Tuning the lattice parameter a of La2AlFeO6 (Fm-3m) through the pressure

I wanted to find the pressure at which La2AlFeO6 (Fm-3m) has a lattice parameter a of 7.6149 Å (tolerance 0.0040 Å), so I ran the unnamed code with r2SCAN at several settings. I can't choose the setting freely. The runs can be done at 0, 2.5, 5 and 7.5 GPa and at no other values.

I began with 2.5 GPa, which gave 7.6752 Å. The value so far was too high. Since pressure usually shortens the lattice parameters, I knew which side to go to, and the next run at 7.5 GPa gave 7.6176 Å. This is close enough to 7.6149 Å, and the search ended with that run.